What biaxial strain in its plane gives Sn2SeS3 (single layer) the minimum direct gap we are after

At what biaxial strain in its plane does the minimum direct gap of Sn2SeS3 (single layer) reach 1.20 eV, to within 0.01 eV? Calculations with PBEsol in Quantum ESPRESSO 7.5 answer the question. Any answer has to come from a short list, since runs are available at 0, +1, +2 and +3 % and nowhere in between.

Starting at 0 %, we obtain 1.11 eV. The search began at an extreme setting, and the result came out too low. That leaves settings on one side only. Trying +2 % next gives 1.20 eV. The result is within the tolerance, so the search finishes after two runs.